### Search over pressure for a given mean nearest-neighbour distance of Nb3Si (Pm-3n)

The question addressed here is which pressure gives Nb3Si (Pm-3n) a mean nearest-neighbour distance of 2.621 Å, to within 0.002 Å. Runs are carried out with PBE in Quantum ESPRESSO 7.5. Calculations can be run only at the following settings: 0, 2, 4, 6 and 8 GPa.

A first calculation at 8 GPa returns 2.595 Å. The value so far is too low. Since pressure usually brings the atoms closer together, the next setting lies on the side this indicates, and 6 GPa gives 2.603 Å. A straight line through the last two runs reaches the target at about 1.5 GPa. The nearest available setting is 2 GPa, which gives 2.621 Å. That lies within tolerance of the target of 2.621 Å, and the search stops after three runs.

For reference, the runs are summarised below in the sequence in which they were made.

```
pressure (GPa)  mean nearest-neighbour distance (Å)
8                                             2.595
6                                             2.603
2                                             2.621
```